Calculations with PET-MAD-S 1.6 in UPET determine the strain along [11-20] under uniaxial stress that brings the density of Li2CuN (P3m1) to 3.507 g/cm³ within 0.005 g/cm³. Only the settings 0, +1.5, +3 and +4.5 % are available for runs.

At 0 %: 3.541 g/cm³.

The result is too high, and stretching a crystal usually lowers its density. The search therefore continues with +1.5 %, giving 3.510 g/cm³. The search is complete after two runs, as this result lies within tolerance.